HfPtS4 (P2/m): band gap against biaxial strain in the (100) plane

We look for the biaxial strain in the (100) plane at which HfPtS4 (P2/m) has a band gap of 0.540 eV. A deviation of up to 0.008 eV is accepted. Each run is a PBE+D3(BJ) calculation with GPAW 26.7.0. Runs can be done at 0, +0.8, +1.6 and +2.4 % and nowhere else. Any answer has to come from one of these settings.

The search begins at +2.4 %, with a result of 0.477 eV. Run one sat at the edge of the available settings. The value it gave was too low. So the search can only move one way from here. Next up is +0.8 %, which gives 0.600 eV.

From a linear estimate, the target lies at about +1.58 %. We pick +1.6 %, the nearest available setting, and get 0.541 eV. The result falls within the tolerance. The search is done, with three runs in total.